# The pressure needed for a target density in YSc2TiO6 (R32)

Goal: find the pressure that brings the density of YSc2TiO6 (R32) to 4.77 g/cm³, give or take 0.03 g/cm³. Method: SevenNet-l3i5+D3(BJ), code: SevenNet. Only 0, 5, 10 and 15 GPa are available as settings for a run.

The first run, at 0 GPa, gives 4.42 g/cm³.

The value so far is too low. Since pressure raises the density, the next setting to try is 5 GPa, which gives 4.57 g/cm³.

A linear estimate from the last two runs points to about 11.7 GPa. We run at the closest available setting, 10 GPa, and get 4.71 g/cm³.

We moved in the right direction, just not far enough. The next run is at 15 GPa, further on, and gives 4.84 g/cm³.

The search ends without a match. The target of 4.77 g/cm³ lies between the results for 10 GPa and 15 GPa, which are neighbouring settings, but neither result is within the tolerance. The closer one is 10 GPa, with 4.71 g/cm³. A straight line between the two results reaches the target at about 12.3 GPa.

For reference, here are all the runs from this entry, in the order they were done.

| pressure (GPa) | density (g/cm³) |
|---|---|
| 0 | 4.42 |
| 5 | 4.57 |
| 10 | 4.71 |
| 15 | 4.84 |